### A survey of crystals that contain antimony for a prescribed mean nearest-neighbour distance

The aim here is to identify, among 11 crystals that contain antimony, a crystal whose mean nearest-neighbour distance equals 2.0844 Å within 0.0200 Å. Candidates are calculated one after another with MACE-MPA-0 in MACE. Each candidate is listed below with its mean atomic mass, which does not need to be calculated.

| candidate | mean atomic mass (u) |
|---|---|
| Au4SiGeSb4 (Amm2) | 137.56 |
| SnPbBiSbCl2O4 (Cm) | 79.15 |
| AlGaSbP3 (Imm2) | 51.90 |
| NaSbO3 (R-3) | 38.55 |
| Al5Sb3As2 (I-4m2) | 65.00 |
| Al2B3Sb5 (C2) | 69.52 |
| Al2GaB3Sb6 (P3m1) | 73.89 |
| BaSrCa2Sb2O (I4mm) | 80.66 |
| Ga2In3Sb4P (R3m) | 100.19 |
| FeNiSb (P-62m) | 78.77 |
| LiZr2SbO6 (P4/mmm) | 40.71 |

Earlier results for crystals that contain antimony show that those with a higher mean atomic mass mostly have a larger mean nearest-neighbour distance, and this guides the choice of candidates. For SnPbBiSbCl2O4, the first candidate, the calculation yields 2.4312 Å. Being too high, this value points to a crystal with a lower mean atomic mass. NaSbO3, with 38.55 u, is calculated next and gives 2.0729 Å. With this value, the crystal meets the target of 2.0844 Å and the search is complete after two runs.